Among 13 crystals of two elements, I want one whose minimum direct gap is 4.64 eV, within 0.20 eV. I run PW91 in Quantum ESPRESSO 7.5, one candidate after another. The structures were relaxed beforehand with PBE. The mean atomic mass of each candidate is already known:

| candidate | structure | mean atomic mass (u) |
|---|---|---|
| Nb2O5 | I4/mmm | 38 |
| Si3N4 | P6_3/m | 20 |
| SiO2 | P6_222 | 20 |
| CoSb3 | Im-3 | 106 |
| ZnS | zinc blende | 49 |
| MgCl2 | rutile | 32 |
| GeO2 | Pbcn | 35 |
| Ta2O5 | I4/mmm | 63 |
| Rh2S3 | R-3c | 60 |
| ZrO2 | Pbcn | 41 |
| GeO2 | rutile | 35 |
| TiO2 | Pbcn | 27 |
| CaCl2 | rutile | 37 |

Earlier results for crystals of two elements show that those with a higher mean atomic mass mostly have a smaller minimum direct gap. I use this to choose candidates.

I begin with GeO2 (rutile) and get a minimum direct gap of 1.22 eV.

That is below the target. Next is Si3N4, with a lower mean atomic mass of 20 u. Result: 4.49 eV.

That matches 4.64 eV, so the search ends here.